I now ask what thickness of a hydrogen-capped film with (10-10) faces brings the electron affinity of SiC (wurtzite) to 1.896 eV, allowing a tolerance of 0.040 eV. To find out, I carried out a series of HSE06@PBE calculations in GPAW. The atomic positions and cell shapes are those obtained by an earlier relaxation with PBE. Calculations are available only at the following settings: 5.4, 8, 10.7 and 13.4 Å.

A first calculation at 5.4 Å yields 1.206 eV.

I began at one end of the range of settings, and the result there was too low. All remaining candidates lie on the opposite side, so the second run uses 10.7 Å. It gives 1.791 eV.

I continued in the same direction, to 13.4 Å, since the previous step had not gone far enough. The result there is 1.910 eV.

The result falls within the tolerance, and three runs were enough to reach it.